At what pressure does the volume per atom of CdHgTeS (P4/mmm) reach 22.42 Å³, within 0.07 Å³? Calculations with PBEsol in the unnamed code answer this. The choice of setting is limited to 0, 1.5, 3 and 4.5 GPa.

At 0 GPa, the result is 23.77 Å³. The result is too high, and pressure lowers the volume per atom. So 3 GPa is the next setting. It yields 22.83 Å³. A straight line through the last two runs reaches the target near 4.3 GPa. The nearest available setting is 4.5 GPa, which gives 22.43 Å³. This meets the target, 22.42 Å³, within the tolerance. The search took three runs.

All runs described above appear below, in order.

```
pressure (GPa),volume per atom (Å³)
0,23.77
3,22.83
4.5,22.43
```